Using SIESTA at the WC level, we calculate the longitudinal speed of sound of 8 crystals of space group P-3m1 one at a time until a value of 3.884 km/s, within 0.100 km/s, is found. Previously computed values of the volume per atom are collected for all candidates in the following table.

| candidate | volume per atom (Å³) |
|---|---|
| CaMg2As2 | 23.2 |
| GeSn | 29.4 |
| Mg3SO2 | 12.1 |
| CaMg2Sb2 | 28.1 |
| CsLi3S2 | 31.3 |
| Cd2PbSe2S | 23.6 |
| Al2InF9 | 13.9 |
| CaMg2Bi2 | 29.9 |

Earlier results for crystals of space group P-3m1 indicate that those with a larger volume per atom mostly have a lower longitudinal speed of sound, and this trend guides the choice of candidates. For the first candidate, Mg3SO2, the calculated longitudinal speed of sound is 8.397 km/s. With the value too high, a larger volume per atom is sought, and GeSn (29.4 Å³) is selected. It returns 3.809 km/s. Agreement with 3.884 km/s is achieved within the tolerance, identifying this crystal as the one sought.